Which of 11 crystals that contain chlorine has a minimum direct gap of 4.115 eV, within 0.200 eV? The minimum direct gap is calculated for one candidate at a time, with mBJ in VASP. The structures come from an earlier relaxation with PBEsol. Each candidate's mean atomic mass is known in advance. It is given below.

```json
[
  {"candidate": "Cs2InAgCl6", "structure": "Fm-3m", "mean atomic mass (u)": 70.12},
  {"candidate": "Na2AlH4ClO4", "structure": "P4/nmm", "mean atomic mass (u)": 14.70},
  {"candidate": "Na2BH4ClO4", "structure": "P4/nmm", "mean atomic mass (u)": 13.36},
  {"candidate": "Na2ScH4ClO4", "structure": "P4/nmm", "mean atomic mass (u)": 16.20},
  {"candidate": "TlHClF", "structure": "Ima2", "mean atomic mass (u)": 64.96},
  {"candidate": "YClO", "structure": "P4/nmm", "mean atomic mass (u)": 46.79},
  {"candidate": "Cs3Ca2Cl7", "structure": "I4/mmm", "mean atomic mass (u)": 60.59},
  {"candidate": "Rb3Ca2Cl7", "structure": "I4/mmm", "mean atomic mass (u)": 48.73},
  {"candidate": "KHClF", "structure": "Ima2", "mean atomic mass (u)": 23.64},
  {"candidate": "Na2GaH4ClO4", "structure": "P4/nmm", "mean atomic mass (u)": 18.27},
  {"candidate": "CsHClF", "structure": "Ima2", "mean atomic mass (u)": 47.09}
]
```

Among crystals that contain chlorine, earlier results link mean atomic mass and minimum direct gap. A higher mean atomic mass mostly means a smaller minimum direct gap. We pick candidates on that basis.

First candidate: Na2AlH4ClO4. Result: 7.834 eV. The result is above the target. We pick a crystal with a higher mean atomic mass. This is Cs3Ca2Cl7, at 60.59 u. It gives 6.777 eV. This is too high, so we need a higher mean atomic mass. Cs2InAgCl6 has 70.12 u. Its result is 2.271 eV. Linear estimate for the mean atomic mass: about 66.22 u. Nearest remaining candidate: TlHClF, with 64.96 u. Result: 4.081 eV. This crystal matches the target. The search ends.